For Ag (hcp), the question is which biaxial strain in the (0001) plane gives a Fermi velocity of 13.366 ×10⁵ m/s within 0.020 ×10⁵ m/s. Each run is a PBE calculation in VASP 6.6.1. The answer is limited to the computed settings, which are -1.5, -0.75, 0, +0.75 and +1.5 %.

First run: 0 %, giving 13.251 ×10⁵ m/s.

The value is below the target. With one point the direction is unknown, so the next run is at -0.75 %, giving 13.354 ×10⁵ m/s.

This value is close enough to 13.366 ×10⁵ m/s, so no further runs are needed. Total: two runs.